# Finding a suitable bulk modulus among crystals that contain silicon

This example shows how to search 13 crystals that contain silicon for a bulk modulus of 213 GPa, to within 8 GPa, by calculating the bulk modulus of one candidate at a time with MACE-MPA-0+D3(BJ) in MACE.

Earlier calculations give the volume per atom for every candidate, as shown here.

| candidate | volume per atom (Å³) |
|---|---|
| ZrSiTe (P4/nmm) | 20.36 |
| ZnIn6SiN8 (Pm) | 14.63 |
| Si2SnCO8 (Imm2) | 10.36 |
| SiGeSn2O8 (P-1) | 10.41 |
| HfSi2GeO8 (P-1) | 9.29 |
| Si4BiSb3O14 (R-3m) | 10.74 |
| SnSiO4 (C2) | 17.88 |
| SiGeSn2O8 (I-4) | 10.22 |
| Si3SnO8 (C2) | 15.14 |
| Zn2Ag4Si2S5O3 (P1) | 17.48 |
| Si3Ge2SnN8 (Pm) | 11.92 |
| Ti4Ni4SiGe3 (P-43m) | 14.42 |
| Cd2SiSnO6 (R3) | 11.85 |

A helpful pattern from earlier results on crystals that contain silicon is that a larger volume per atom usually comes with a lower bulk modulus. We follow it when choosing.

1. We start with Ti4Ni4SiGe3, whose bulk modulus comes out as 152 GPa.
2. We are below the target, so we go to Cd2SiSnO6, whose volume per atom is smaller at 11.85 Å³. This gives 147 GPa.
3. With Cd2SiSnO6, we have moved away from the target despite the rule of thumb. The volume per atom alone does not decide the result, and we carry on searching. We are below the target, so we go to SiGeSn2O8 (I-4), whose volume per atom is smaller at 10.22 Å³. This gives 210 GPa.

This is within the tolerance, so this crystal is the one we were looking for.